Using r2SCAN in VASP, we calculate the effective hole mass of 10 crystals of space group R3m one by one until a value of 0.127 mₑ, within 0.020 mₑ, is found.

We begin from the minimum direct gap of the candidates, taken from earlier calculations and given in the table that follows.

<table>
<tr><th>candidate</th><th>minimum direct gap (eV)</th></tr>
<tr><td>AlIn4As3P2</td><td>0.6</td></tr>
<tr><td>Cd5SeS4</td><td>1.2</td></tr>
<tr><td>CuSiBiS</td><td>0.7</td></tr>
<tr><td>AlGa6As5P2</td><td>1.2</td></tr>
<tr><td>MgCdS2</td><td>2.4</td></tr>
<tr><td>B5Sb2P3</td><td>1.5</td></tr>
<tr><td>Sc4ZnAs4S</td><td>1.6</td></tr>
<tr><td>Al4GaAsP4</td><td>2.3</td></tr>
<tr><td>ZnCd2Hg2Te5</td><td>0.4</td></tr>
<tr><td>AlCdSbSe</td><td>0.9</td></tr>
</table>

For crystals of space group R3m, earlier results indicate that the effective hole mass is mostly larger where the minimum direct gap is larger. The choice of candidates follows this trend.

For MgCdS2, the first candidate, the calculation yields 0.518 mₑ.

The result lies above the target, and we therefore turn to a crystal with a smaller minimum direct gap: Al4GaAsP4, whose minimum direct gap is 2.3 eV. It gives 0.346 mₑ.

This is too high, so the next candidate should have a smaller minimum direct gap. We take Sc4ZnAs4S, with a minimum direct gap of 1.6 eV, and obtain 2.138 mₑ.

With Sc4ZnAs4S the value moves away from the target, which shows that the minimum direct gap is not the only factor. We carry on with the search. We are above the target, so a crystal with a smaller minimum direct gap comes next. For ZnCd2Hg2Te5, with 0.4 eV, the value is 0.088 mₑ.

From a straight line through the two latest results, the target should be near a minimum direct gap of 0.4 eV. The nearest candidate left is AlIn4As3P2, at 0.6 eV, with a result of 0.130 mₑ.

This is close enough to the target of 0.127 mₑ, so this is the crystal we set out to find.